At which number of layers does MoS2 (R3m) attain a minimum direct gap of 1.813 eV, within 0.010 eV? PBE calculations in PySCF address this. All structures had previously been relaxed at the PBE+D3(BJ) level. We considered exclusively the values 1, 2, 3 and 5 layers.

Starting from 2 layers, the result is 1.734 eV.

The value falls short of the target. Since a single run gives no direction, we try 5 layers next, obtaining 1.521 eV.

The last step went the wrong way, so 1 layer, on the other side, is next. It gives 1.809 eV.

This lies within the tolerance of the target, so the search ends after three runs.